LiMg6MnO8 (P4/mmm): adjusting biaxial strain in the (100) plane to reach a target volume per atom

Target: a volume per atom of 9.47 Å³ for LiMg6MnO8 (P4/mmm), with a tolerance of 0.02 Å³. The setting to vary is the biaxial strain in the (100) plane, and the calculations use PET-OMat-S in UPET 0.3.1. Only the settings -2, -1, 0, +1 and +2 % are available, so the search is limited to these values.

The first run, at 0 %, gives 9.59 Å³.

Our value is too high, and stretching a crystal usually gives it more volume. The search therefore moves to -1 %, where we get 9.48 Å³. This is within the tolerance, so the search ends here.